This section looks for a crystal among 11 point defects in crystals that contain tungsten whose change in volume per atom is -0.32 %, within 0.06 %. Candidates are calculated one after another with PBE+D3(BJ) in VASP. Earlier calculations give the distance to the site's neighbours for every candidate, as listed here.

| candidate | crystal structure | defect | mean distance to neighbours (Å) |
|---|---|---|---|
| WMo3Se4S4 | P3m1 | 25% As | 2.5734 |
| W3MoTe4Se4 | Pmm2 | 12.5% Bi | 2.8712 |
| W2SeS3 | R3m | Cl-doped, cell of 24 atoms | 2.5412 |
| Nb2W2Se7S | Pm | Br-doped, cell of 24 atoms | 2.6599 |
| NbWTe2Se2 | P3m1 | As-doped, cell of 24 atoms | 2.5458 |
| W2TeS3 | R3m | Ga-doped, cell of 24 atoms | 2.5784 |
| W4Se7S | P3m1 | As-doped, cell of 36 atoms | 2.5377 |
| TiWTe2S2 | P-6m2 | As-doped, cell of 24 atoms | 2.6536 |
| Ti2WMoS8 | P3m1 | As-doped, cell of 36 atoms | 2.5532 |
| VWTe2S2 | P-6m2 | Nb-doped, cell of 24 atoms | 2.7471 |
| W2Mo2Se3S5 | P3m1 | 16.7% Sb | 2.8595 |

Earlier results for point defects in crystals that contain tungsten show that those with a larger distance to the site's neighbours mostly have a larger change in volume per atom. This guides the choice of candidates.

1. A first calculation for W3MoTe4Se4 with 12.5% Bi yields a change in volume per atom of 0.28 %.
2. Since the value is above the target, a candidate with a smaller distance to the site's neighbours is chosen: Nb-doped VWTe2S2, at 2.7471 Å. Its result is 1.17 %.
3. This does not fit the rule of thumb: the result for Nb-doped VWTe2S2 is further from the target, showing that distance to the site's neighbours alone does not settle it. The search continues. Since the value is above the target, a candidate with a smaller distance to the site's neighbours is chosen: As-doped W4Se7S, at 2.5377 Å. Its result is -0.31 %.

With this result, the search has found its crystal.